### The minimum optical phonon frequency of crystals of space group Pmc2_1 and the choice of one crystal to match a target

Out of 11 crystals of space group Pmc2_1, the aim was to find one with a minimum optical phonon frequency of 55 cm⁻¹, allowing 2 cm⁻¹. Candidates were calculated one after another with r2SCAN in the unnamed code.

Each candidate's volume per atom had been calculated earlier. The values were as follows.

```
candidate   volume per atom (Å³)
MgZnSe2                   24.523
MgZnS2                    21.129
Na2SrCdSb2                29.570
GaInSbAs                  28.632
MgZnO2                    11.803
AlCdNO                    12.747
HgCdTe2                   35.407
GaInAsP                   24.155
MgZnTe2                   31.186
GaInAsN                   18.675
MgCdTe2                   34.530
```

For crystals of space group Pmc2_1, earlier results indicated that a larger volume per atom mostly went with a lower minimum optical phonon frequency. We used this to choose among the candidates.

A first run was made for Na2SrCdSb2, giving 46 cm⁻¹. Since the value was below the target, the search moved to a smaller volume per atom with MgZnSe2, at 24.523 Å³, which gave 52 cm⁻¹. Drawing a straight line through the last two results, we estimated that the target lay at a volume per atom of about 21.999 Å³. The closest remaining candidate was MgZnS2 (21.129 Å³), which gave 68 cm⁻¹. The linear estimate from the last two runs was a volume per atom of about 23.887 Å³. Among the crystals left, GaInAsP, at 24.155 Å³, was nearest, and its calculation gave 55 cm⁻¹. With the value inside the tolerance around the target of 55 cm⁻¹, this crystal was the answer, found after four runs.